Pressure needed for a chosen volume per atom in ScNbO4 (P-4m2)

Question: at which pressure does the volume per atom of ScNbO4 (P-4m2) reach 10.389 Å³, within 0.040 Å³? We answer this with PBE calculations in VASP 6.6.1. The list of possible settings is fixed: 0, 4, 8 and 16 GPa. Runs at other settings are not possible.

The search begins at 16 GPa, with a result of 10.006 Å³. The last result is too low. The relevant physics is that pressure lowers the volume per atom. 4 GPa lies on the side this suggests. Its result is 10.595 Å³. A straight line through the last two points hits the target near 8.2 GPa. Running at 8 GPa, the closest setting, gives 10.376 Å³. This value is close enough to the target of 10.389 Å³. The search took three runs.